### Searching crystals of space group I-42d for a target minimum direct gap

Among 16 crystals of space group I-42d, the aim is to find one with a minimum direct gap of 1.918 eV, within 0.100 eV, by calculating the minimum direct gap with r2SCAN+D3(BJ) in the unnamed code for one candidate after another.

The table below summarises the volume per atom of the candidates, known from earlier calculations.

\begin{tabular}{lr}
\hline
candidate & volume per atom (Å³) \\
\hline
SiS2 & 21.61 \\
GaAlP2 & 20.16 \\
SiSe2 & 25.50 \\
Hf2AlPt2Sb & 20.25 \\
AlAgTe2 & 30.17 \\
Sc2GeTe & 31.53 \\
Hf2InPt2Sb & 21.06 \\
CuBS2 & 13.85 \\
InAgS2 & 24.22 \\
AuBS2 & 15.78 \\
Lu2GeTe & 34.97 \\
SiO2 & 14.47 \\
MgGeP2 & 21.73 \\
ZnCN2 & 12.85 \\
In2GeTe & 32.25 \\
MgHgTe2 & 33.96 \\
\hline
\end{tabular}

The choice is guided by earlier results for crystals of space group I-42d: in these, a larger volume per atom mostly comes with a smaller minimum direct gap. First comes Hf2InPt2Sb, with a minimum direct gap of 1.032 eV. The value falls short, so the choice falls on a smaller volume per atom: AuBS2 (15.78 Å³) yields 2.073 eV. That is too high, so a crystal with a larger volume per atom comes next: GaAlP2, whose volume per atom is 20.16 Å³. It gives 1.889 eV. The crystal thus meets the target within the tolerance, and the search ended.